This entry searches 8 crystals that contain germanium for a band gap of 2.3 eV within 0.1 eV. Each candidate is calculated in turn with PBE in GPAW 26.7.0. All crystal structures are those relaxed with PBEsol before the present runs. The candidates and their mean atomic masses, known in advance:

| candidate | structure | mean atomic mass (u) |
|---|---|---|
| MnAlGe | P4/nmm | 51.5 |
| Si3GeC4 | Cm | 25.6 |
| LiGeBO4 | I-4 | 22.1 |
| SiGe | R-3m | 50.4 |
| Ge3N4 | P31c | 39.1 |
| TiNbSi3Ge | C222 | 49.6 |
| PdPtGe2 | Pmc2_1 | 111.7 |
| GeSiC2 | R3m | 31.2 |

In earlier results for crystals that contain germanium, those whose mean atomic mass is higher mostly have a smaller band gap. The selection follows this rule, restricted to crystals that contain germanium. First candidate: SiGe, giving 0.6 eV. The result falls short of the target. Next is LiGeBO4, whose mean atomic mass is lower at 22.1 u, and it gives 4.8 eV. A linear estimate through the last two points gives a mean atomic mass of about 38.9 u, so Ge3N4, at 39.1 u, is next. It yields 2.3 eV. This matches the target of 2.3 eV within the tolerance, so the crystal is the one looked for.